## Tuning the band gap of TaNbO5 (Pmn2_1) by strain along [010] under uniaxial stress

We search for the strain along [010] under uniaxial stress that brings the band gap of TaNbO5 (Pmn2_1) to 1.82 eV. The tolerance is 0.01 eV. All runs use LDA in VASP. The settings available for runs are -1, -0.5, 0, +0.5 and +1 %, and no others.

A run at +0.5 % comes first. It gives 2.01 eV. The value is too high. With one point the direction is unclear. At +1 %, the second run gives 2.07 eV.

A linear estimate from the last two runs points to about −1.08 %. We run at −1 %, the closest setting available. The result is 1.82 eV. This falls within the tolerance of the target value, 1.82 eV. The search ends after three runs.